Among 13 crystals of space group P-43m that contain oxygen, the one with a density of 5.9 g/cm³ is to be found, to within 0.2 g/cm³. The candidates are calculated one at a time in MACE with MACE-MPA-0.

Before the search is started, the mean atomic mass is known for every candidate, as shown below.

```
candidate  mean atomic mass (u)
Mg3CdO4                   31.17
NaLi7O4                   11.30
ZnCd3O4                   58.33
Ag4SO                     79.92
MgSc4P4O                  34.40
La4MgP4O                  71.98
KLi7O4                    12.64
Y4MgP4O                   51.98
MgZn3O4                   35.56
CsRb7O4                   66.27
Zr4H7O                    32.33
TiNb3O8                   37.88
Zn4SO3                    42.70
```

The choice of candidates can be guided by earlier results for crystals of space group P-43m that contain oxygen. In those, the density was mostly higher when the mean atomic mass was higher.

To begin with, the density of Zr4H7O is calculated. It is 5.6 g/cm³. This result is too low, so a crystal with a higher mean atomic mass is chosen next: TiNb3O8, whose mean atomic mass is 37.88 u. It gives 5.8 g/cm³. This result lies within the tolerance, and the search among the crystals is stopped here after two runs.